Among 12 crystals that contain phosphorus, I wanted to find one with a minimum direct gap of 2.190 eV, allowing 0.070 eV. Rather than calculating all of them, I computed the minimum direct gap with r2SCAN in GPAW for one candidate after another. Before these calculations, I relaxed the structures with a different method, PBE.

The table below gives the mean atomic mass of every candidate, which was known before the search began.

| candidate | structure | mean atomic mass (u) |
|---|---|---|
| Ga2AsP | P3m1 | 61 |
| B6P | R-3m | 14 |
| Al3Ga3As2P4 | Pmm2 | 47 |
| K2Mg2SbP | P3m1 | 47 |
| Ga2PCl | Pmn2_1 | 51 |
| InB2P3 | R3 | 38 |
| Al2GaP3 | Cmc2_1 | 36 |
| Al2GaInP4 | P-42m | 45 |
| Al2SbP | R3m | 52 |
| In3AsP2 | P3m1 | 80 |
| Ga5AsP4 | Imm2 | 55 |
| Al4SbAsP2 | P-42m | 46 |

For crystals that contain phosphorus, previous results indicate that the minimum direct gap is mostly smaller when the mean atomic mass is higher. This tells me which candidate to take next.

A first calculation, for Al2GaInP4, gives 1.895 eV. Too low. The next choice is therefore InB2P3, with a lower mean atomic mass of 38 u. Its result is 0.877 eV. Contrary to expectation, InB2P3 moves the result away from the target. The mean atomic mass is thus only a partial guide, but I keep to the search. Since the value falls short of the target, the next candidate should have a lower mean atomic mass. I chose B6P (14 u) and obtained 2.736 eV. The result is above the target. Moving to a higher mean atomic mass, I took Al2GaP3, at 36 u, which gives 2.154 eV. The search is over: this is the crystal that meets the target of 2.190 eV.